Searching crystals that contain tin for a target Debye temperature

Task: among 11 crystals that contain tin, find one with a Debye temperature of 150 K, within 10 K. I compute one candidate at a time, using LDA in SIESTA.

Each candidate's volume per atom, taken from earlier calculations, is shown below.

| candidate | structure | volume per atom (Å³) |
|---|---|---|
| GeSnPb2 | P-4m2 | 34.34 |
| AuSn | CsCl type | 20.61 |
| Sn3Te2Se | P-3m1 | 29.38 |
| TiSnPb2O6 | Fm-3m | 12.56 |
| CdSn5O6 | Cm | 16.65 |
| Si6SnPb | R3m | 23.36 |
| Sr2ZrSnO6 | C2/m | 13.26 |
| Sn2SbCl | P-6m2 | 28.89 |
| ZnSnAs2 | P-4m2 | 24.89 |
| SnO2 | rutile | 12.19 |
| CdSnO3 | R32 | 12.64 |

My choice follows earlier results for crystals that contain tin, in which the Debye temperature is mostly lower where the volume per atom is larger.

I begin with ZnSnAs2 and get a Debye temperature of 273 K. The result is above the target, so the next pick has a larger volume per atom. That is GeSnPb2, with 34.34 Å³, and it gives 156 K. That matches 150 K, so the search ends here.